Search for the pressure that gives Mg (hcp) a target Fermi velocity

The question is at which pressure the Fermi velocity of Mg (hcp) reaches 9.935 ×10⁵ m/s, within 0.009 ×10⁵ m/s. Calculations with r2SCAN in the unnamed plane-wave code answer it. Only the settings 0, 2, 4, 6 and 8 GPa are available for runs.

The search starts at 0 GPa. The result is 9.994 ×10⁵ m/s. Run 1 used the outermost setting. The value was above the target. Settings past this end do not exist. The search therefore continues inward with 4 GPa. This run gives 9.883 ×10⁵ m/s.

A linear estimate from the last two runs gives about 2.1 GPa. The closest setting available is 2 GPa. The run there gives 9.929 ×10⁵ m/s. The tolerance is met. The search concludes with three runs in total.